We search 13 crystals of two elements for one with a density of 5.107 g/cm³, within 0.400 g/cm³, and calculate the density with PBEsol in Quantum ESPRESSO 7.5 for one candidate at a time. Each candidate comes with a known mean atomic mass, listed below.

| candidate | structure | mean atomic mass (u) |
|---|---|---|
| SbO2 | I4_1/amd | 51.25 |
| TiSe | Pnma | 63.42 |
| AlAs | wurtzite | 50.95 |
| BePd | CsCl type | 57.72 |
| Nb2Se5 | I4/mmm | 82.95 |
| PtRh3 | P-6m2 | 125.95 |
| SnO2 | Pbca | 50.24 |
| Mn3O4 | Fdd2 | 32.69 |
| TaPd3 | Cu3Au type | 125.05 |
| CrC | WC type | 32.00 |
| TlO | I4/mmm | 110.19 |
| LaH3 | Fm-3m | 35.48 |
| PbS | rock salt | 119.63 |

The choice follows a trend from earlier results for crystals of two elements: where the mean atomic mass is higher, the density is mostly higher.

We start with AlAs, which gives 3.695 g/cm³. Too low. We therefore turn to BePd, whose mean atomic mass is higher at 57.72 u, and obtain 8.736 g/cm³. A linear estimate from the last two results suggests a mean atomic mass of roughly 52.85 u. The closest remaining candidate is SbO2, with 51.25 u, whose calculation yielded 5.483 g/cm³. The result identifies this crystal as the one sought, which completes the search.